## Matching a target ionisation energy within a set of films that contain antimony

Which of 10 films that contain antimony has an ionisation energy of 4.6 eV, within 0.1 eV? Candidates are calculated one after another with LDA, run in the unnamed code.

Known mean nearest-neighbour distance of the candidates, from previous calculations:

| candidate | crystal structure | film | mean nearest-neighbour distance (Å) |
|---|---|---|---|
| Ga2SbAs(11-20) | – | 8 Å, As at the surface | 2.4599 |
| K3Sb(110) | Fm-3m | 11.6 Å | 3.4292 |
| GaSb(110) | zinc blende | 8.6 Å | 2.6081 |
| GaInSbAs(11-20) | R3m | 4.3 Å | 2.4947 |
| Al2InBSb4(11-20) | R3m | 4.2 Å | 2.4560 |
| In3Sb2P(110) | – | 14 Å, P at the surface | 2.6695 |
| Ga2SbP(110) | – | 9 Å, P at the surface | 2.4278 |
| In3Sb2As(110) | – | 14 Å, As at the surface | 2.7103 |
| InSb(110) | – | 14 Å, Sb at the surface | 2.7826 |
| Li3Sb(11-20) | P6_3/mmc | 4.6 Å | 2.6300 |

The choice was guided by earlier results for films that contain antimony: where the mean nearest-neighbour distance is larger, the ionisation energy is mostly lower.

First candidate: In3Sb2P(110). Result: 4.9 eV. Since the last value exceeds the target, a candidate with a larger mean nearest-neighbour distance is chosen. InSb(110) (2.7826 Å) gives 4.7 eV. With 4.7 eV, InSb(110) meets the target. This took two runs.